## Selection by electron affinity within films that contain silver

The aim of this search is to find which of 10 films that contain silver has an electron affinity of 4.41 eV, within 0.07 eV. The electron affinity is calculated for one candidate at a time with PBEsol in GPAW 26.7.0.

The candidates and their band gaps, as known from earlier calculations, are summarised below.

<table>
<tr><th>candidate</th><th>crystal structure</th><th>film</th><th>band gap (eV)</th></tr>
<tr><td>Ag2GeS3(010)</td><td>Cmc2_1</td><td>10.4 Å</td><td>0.91</td></tr>
<tr><td>InCdAgSe3(010)</td><td>Cm</td><td>8.5 Å</td><td>1.08</td></tr>
<tr><td>AgBiSCl2(100)</td><td>Cmcm</td><td>6.0 Å</td><td>1.80</td></tr>
<tr><td>Ag2S(100)</td><td>Cmcm</td><td>4.7 Å</td><td>2.04</td></tr>
<tr><td>NaSc2AgO4(010)</td><td>C2/m</td><td>4.8 Å</td><td>1.59</td></tr>
<tr><td>NaAgBrCl(11-20)</td><td>R3m</td><td>6.1 Å</td><td>2.48</td></tr>
<tr><td>CuAgCl2(001)</td><td>–</td><td>11 Å, Cu at the surface</td><td>0.40</td></tr>
<tr><td>AlAgS2(110)</td><td>I-42d</td><td>9.9 Å</td><td>2.00</td></tr>
<tr><td>KAgBr2(10-10)</td><td>P-3m1</td><td>14.7 Å</td><td>1.99</td></tr>
<tr><td>Ag2Se(010)</td><td>Cmcm</td><td>15.5 Å</td><td>0.59</td></tr>
</table>

For films that contain silver, a larger band gap has mostly been accompanied by a smaller electron affinity in earlier results. This relation is used to direct the search.

The first candidate is KAgBr2(10-10), whose electron affinity comes out as 3.34 eV. The result lies below the target. Accordingly, InCdAgSe3(010) was selected, whose band gap of 1.08 eV is smaller. Its calculation yielded 4.45 eV. The result matches the target of 4.41 eV, so this is the crystal that was looked for.